Identification of a crystal with a given effective electron mass among crystals of four elements

The search concerned 9 crystals of four elements. An effective electron mass of 0.199 mₑ, with a tolerance of 0.020 mₑ, was to be found, and the candidates were calculated one at a time at the HSE06 level with the unnamed code.

From earlier calculations, the following values of minimum direct gap are available for the candidates.

```
candidate   structure  minimum direct gap (eV)
Al2GaSbAs2       P3m1                     0.65
Al6SbAs4P        P3m1                     1.29
Sc2Ga2InN5       C2/m                     3.31
In2Cu2Te3S         C2                     1.02
Cd2Ge2AsP3         C2                     1.35
Al2CuAgTe4      I-42m                     1.48
YAlCO          P6_3mc                     3.13
Zn2SiSnP4         I-4                     2.20
Sr2ScBiO6         R-3                     3.97
```

Since, for crystals of four elements, a larger minimum direct gap has mostly been accompanied by a larger effective electron mass in earlier results, candidates are chosen with this in view.

The first candidate was YAlCO, for which an effective electron mass of 0.467 mₑ was obtained. Since the last result was too high, a candidate with a smaller minimum direct gap was taken. For Al2CuAgTe4 (1.48 eV), 0.152 mₑ was obtained. A result below the target was obtained, so Zn2SiSnP4 was selected, having a larger minimum direct gap of 2.20 eV. The calculation gave 0.448 mₑ. The search was stopped after three runs. As follows from the results collected and the rule applied, the wanted crystal should have a minimum direct gap between 1.48 eV and 2.20 eV. No candidate in this interval remains to be tried. Of the values obtained, 0.152 mₑ for Al2CuAgTe4 came closest to 0.199 mₑ.